Finding the strain along [100] under uniaxial stress that gives Cd2Pb8Te5S5 (Cm) the wanted transverse strain

Using SevenNet-0 in SevenNet, we look for the strain along [100] under uniaxial stress at which the transverse strain of Cd2Pb8Te5S5 (Cm) equals 0.334 % to within 0.030 %. Keep in mind that calculations are available only at -2, -1, +1 and +2 %, so the answer has to be one of these settings.

We start at +1 % and obtain -0.141 %.
So far the result is too low. Recall that a crystal that is stretched in one direction usually shrinks across it. Following that, we try -1 % next and obtain 0.139 %.
Drawing a straight line through the last two results, we expect the target at about -2.4 %. The nearest setting we can use is -2 %, and it gives 0.339 %.
This meets the target of 0.334 % within the tolerance, so no further runs are needed.